For TaVO5 (Pm), the task is to tune the pressure until the change in volume per atom is -3.31 %, within 0.20 %. Each setting is calculated with PBEsol in VASP. Only the settings 1.5, 3, 4.5 and 6 GPa are available for runs.

A first run at 4.5 GPa yields -4.59 %. Too low, and with one run we do not know in which direction to change the setting. The second run, at 1.5 GPa, gives -1.66 %. From a linear estimate through the last two points, the target lies near 3.2 GPa. We ran the closest available setting, 3 GPa, and obtained -3.20 %. That result falls inside the tolerance, and the search ends after three runs.